## Finding the biaxial strain in the (001) plane that gives CeDyFe2Si2 (P4mm) a target volume per atom

At which biaxial strain in the (001) plane does the volume per atom of CeDyFe2Si2 (P4mm) come to 17.04 Å³, within 0.02 Å³? To answer this, PBEsol calculations are run in VASP 6.6.1 at several settings. Only the settings -1, -0.5, 0, +0.5 and +1 % can be computed.

The starting point is 0 %, and the result there is 17.14 Å³.

So far the value is too high. It is known that stretching a crystal usually gives it more volume, and this points to −1 % as the next setting. The run there returns 16.93 Å³.

From the last two runs, a linear estimate puts the target at about −0.48 %. The run is made at −0.5 %, the nearest available setting, and gives 17.03 Å³.

With this result inside the tolerance, the workflow stops, having used three runs in total.